### Picking a crystal from crystals of space group C2 by its minimum direct gap

Among 13 crystals of space group C2, we look for one with a minimum direct gap of 1.68 eV, to within 0.10 eV. Calculations use HSE06@PBE in GPAW, one candidate per run. All structures used here come from a prior relaxation with PBEsol.

The mean atomic masses of all candidates are available beforehand and listed here:

```json
[
  {"candidate": "CdSi2SnO7", "mean atomic mass (u)": 36.3},
  {"candidate": "CdSi2PbO7", "mean atomic mass (u)": 44.3},
  {"candidate": "ZrSi3Ge2N8", "mean atomic mass (u)": 30.9},
  {"candidate": "AlBN2", "mean atomic mass (u)": 16.5},
  {"candidate": "K2Hg3Ge2S8", "mean atomic mass (u)": 72.1},
  {"candidate": "Al3Ga2Sb5", "mean atomic mass (u)": 82.9},
  {"candidate": "Hf3Si3N8", "mean atomic mass (u)": 52.3},
  {"candidate": "NaLiIn4Ag2S8", "mean atomic mass (u)": 60.1},
  {"candidate": "Ga3In5Te8", "mean atomic mass (u)": 112.8},
  {"candidate": "Si3SeO8", "mean atomic mass (u)": 24.3},
  {"candidate": "Zn6Te5Se", "mean atomic mass (u)": 92.4},
  {"candidate": "CdSi2GeO7", "mean atomic mass (u)": 32.1},
  {"candidate": "SiGeS2O2", "mean atomic mass (u)": 32.8}
]
```

For crystals of space group C2, earlier results show that the minimum direct gap is mostly smaller where the mean atomic mass is higher. We let this guide the search.

The first candidate is Hf3Si3N8, with a minimum direct gap of 3.00 eV. The value is above the target. A higher mean atomic mass is therefore sought, and Al3Ga2Sb5 (82.9 u) is calculated next, giving 1.61 eV. The value is within the tolerance, so the search ends with this crystal after two runs.